We searched 12 films with (100) faces for a crystal whose electron affinity equals 4.844 eV to within 0.100 eV, calculating one candidate at a time with PBEsol in VASP 6.6.1.

The table below gives the band gap for each candidate, as obtained in previous calculations.

```
candidate	crystal structure	film	band gap (eV)
CdSO4(100)	Pmn2_1	9.8 Å	2.92
Hg5SeS4(100)	I-4m2	8.4 Å	0.65
ScTaO4(100)	I-4m2	3.9 Å	4.14
K2MgCl4(100)	I4/mmm	12.3 Å	4.41
Ga5SbAs4(100)	Imm2	8.1 Å	0.86
MgZnO2(100)	Pmn2_1	9.8 Å	2.08
B3P2N(100)	Imm2	9.0 Å	1.00
Ga3As2P(100)	Imm2	7.9 Å	0.96
ZnGeN2(100)	Pna2_1	5.5 Å	1.60
BaSrZrTiO6(100)	I-4	5.7 Å	3.60
Cd3Te2Se(100)	I-4m2	6.8 Å	1.34
Li2CN2(100)	I4/mmm	5.5 Å	3.43
```

Candidates were selected using the trend found earlier for films with (100) faces: a larger band gap mostly came with a smaller electron affinity.

Starting with B3P2N(100), we obtained 4.659 eV.

The value was below the target. A crystal with a smaller band gap, Ga5SbAs4(100) at 0.86 eV, was calculated next and yielded 4.002 eV.

Contrary to the expected trend, Ga5SbAs4(100) gave a value further from the target, which showed that the band gap was not the sole factor. The search was continued. The next candidate, Hg5SeS4(100), was chosen for its smaller band gap of 0.65 eV, because the previous value was too low. It gave 4.800 eV.

This crystal was therefore the one sought, and the search ended.